Band gap as a selection criterion for crystals of space group F-43m

Calculations with PBE in FLEUR MaX-R8.1 are carried out on 10 crystals of space group F-43m, one at a time, to find one with a band gap of 0.6 eV, within 0.1 eV. The geometries were taken from an earlier relaxation carried out with PBEsol.

The table below gives the known mean atomic mass of every candidate.

```json
[
  {"candidate": "Mn2PdPt", "mean atomic mass (u)": 102.84},
  {"candidate": "BaSrZrPbO6", "mean atomic mass (u)": 61.94},
  {"candidate": "MnFeCoSn", "mean atomic mass (u)": 72.11},
  {"candidate": "ZnNiAuPd", "mean atomic mass (u)": 106.87},
  {"candidate": "ScTaZnRe", "mean atomic mass (u)": 119.37},
  {"candidate": "Li2AgSb", "mean atomic mass (u)": 60.88},
  {"candidate": "InAlSb2", "mean atomic mass (u)": 96.33},
  {"candidate": "CsRbSnCl6", "mean atomic mass (u)": 61.09},
  {"candidate": "AlNiAg2", "mean atomic mass (u)": 75.35},
  {"candidate": "CsKAgBiBr6", "mean atomic mass (u)": 96.83}
]
```

For crystals of space group F-43m, previous results indicate that the band gap is mostly smaller where the mean atomic mass is higher. The next candidate is chosen on this basis. The search begins with CsRbSnCl6. Its band gap is calculated to be 2.6 eV. Since the result exceeds the target, the next candidate should have a higher mean atomic mass. Mn2PdPt, at 102.84 u, is selected and yields 0.0 eV. Fitting a straight line to the last two points gives a mean atomic mass of roughly 93.21 u for the target. Among the candidates left, InAlSb2, with 96.33 u, is closest. Its result is 0.5 eV. This is the crystal that was sought, and the search concludes here.